Which of 10 crystals that contain aluminium reaches a band gap of 2.08 eV, within 0.20 eV? G0W0@PBE calculations in VASP test one candidate at a time. Before these calculations, the crystal structures had been relaxed with PBE.

The table gives the known mean atomic mass for every candidate.

```
candidate   structure  mean atomic mass (u)
ScAlGa2N4          Pm                    33
Al4AsP3          Amm2                    34
Al3GaSb2P2      P-4m2                    57
Al2GaSbAs2         Cm                    66
Sc2AlGaO6          R3                    28
Al3BN4          P-43m                    18
Al2InN3          P3m1                    35
YAlO3            R-3c                    33
AlInAsP           R3m                    62
Na2AlGaO4       P-3m1                    26
```

Since a higher mean atomic mass has mostly meant a smaller band gap for crystals that contain aluminium in earlier results, the next candidate is picked by its mean atomic mass.

YAlO3 comes first. Its band gap is 7.06 eV.

This is too high. The next candidate should have a higher mean atomic mass. Al2GaSbAs2, at 66 u, gives 1.45 eV.

The linear estimate from the last two results is a mean atomic mass of about 62 u. The closest remaining candidate is AlInAsP, at 62 u: 1.30 eV.

AlInAsP breaks the rule of thumb and moves away from the target. Since mean atomic mass is not all that counts, the search goes on. Since the result falls short of the target, the next candidate is chosen with a lower mean atomic mass. This is Al3GaSb2P2, with a mean atomic mass of 57 u, and its calculation yields 1.38 eV.

To go up, the next choice is Al2InN3, whose mean atomic mass of 35 u is lower. It gives 2.10 eV.

That matches the target of 2.08 eV, so this is the crystal sought, found after five runs.